Using PW91 in SIESTA, I calculated the mean nearest-neighbour distance for one candidate at a time, to find which of 11 crystals that contain palladium reaches 2.8204 Å within 0.0100 Å.

For all candidates the mean atomic mass was already available, as follows:

\begin{tabular}{lrr}
\hline
candidate & structure & mean atomic mass (u) \\
\hline
LiPd2Sb & Heusler & 85.39 \\
NiPd3Si3Ge & Pm & 66.85 \\
PdMoGe & P4/nmm & 91.67 \\
Cu3Pd3Sn2 & R-3m & 93.41 \\
Pd2SiGe & Pmn2\_1 & 78.39 \\
CuPd2Sn & P-6m2 & 98.77 \\
LiPd2Ge & Heusler & 73.10 \\
CdPdP4 & Pc & 57.12 \\
AuPd3 & Cu3Au type & 129.06 \\
Al3Pd2 & P-3m1 & 58.76 \\
MnCoPdPt5 & Pmm2 & 149.46 \\
\hline
\end{tabular}

Among crystals that contain palladium, a higher mean atomic mass has mostly gone together with a larger mean nearest-neighbour distance in earlier results, and this guided the search.

1. The first candidate was LiPd2Ge, for which the mean nearest-neighbour distance came out as 2.6446 Å.
2. That is too low, so I took a crystal with a higher mean atomic mass next: CuPd2Sn, with a mean atomic mass of 98.77 u. It gave 2.6493 Å.
3. To bring the value up, the next crystal needed a higher mean atomic mass. I took AuPd3, with 129.06 u, and the result was 2.8268 Å.

This is the crystal I was looking for, so the search ends here.